## How to tune the mean nearest-neighbour distance of B2SbAs (P3m1) through the biaxial strain in the (0001) plane

At which biaxial strain in the (0001) plane does the mean nearest-neighbour distance of B2SbAs (P3m1) reach 2.133 Å? We allow a tolerance of 0.001 Å and find the answer with PW91 calculations in SIESTA. The settings available to us are limited to -2.4, -1.6, -0.8 and 0 %, so the search has to stay within these values.

Our first calculation is at -0.8 %, and the result is 2.150 Å. Let us use what we know from physics. The current value is too high, and stretching a crystal usually moves its atoms apart. That points us toward -1.6 %, and the calculation gives 2.142 Å. A straight line through the last two runs reaches the target at about -2.50 %. The nearest setting available is -2.4 %, and it gives 2.133 Å. Because this is within the tolerance, the search is finished after three runs.